The task is to find the biaxial strain in the (0001) plane at which Cs2ClF (R-3m) has a mean nearest-neighbour distance of 3.241 Å. A result within 0.002 Å counts. We use PBE+D3 in CP2K. Keep in mind that we cannot pick any setting we like. Runs exist for -1.2, 0, +1.2 and +2.4 % and nothing else.

We begin with a run at 0 %. It returns 3.227 Å.

Physics tells us that stretching a crystal usually moves its atoms apart. The value is too low, so we step to +2.4 %. The result is 3.256 Å.

A linear estimate from the last two runs puts the target near +1.2 %. We take the closest setting we have, +1.2 %. The result is 3.241 Å.

That is within the tolerance, so the search ends.

Here is the full list of runs. The order is the order of calculation.

| strain (%) | mean nearest-neighbour distance (Å) |
|---|---|
| 0 | 3.227 |
| 2.4 | 3.256 |
| 1.2 | 3.241 |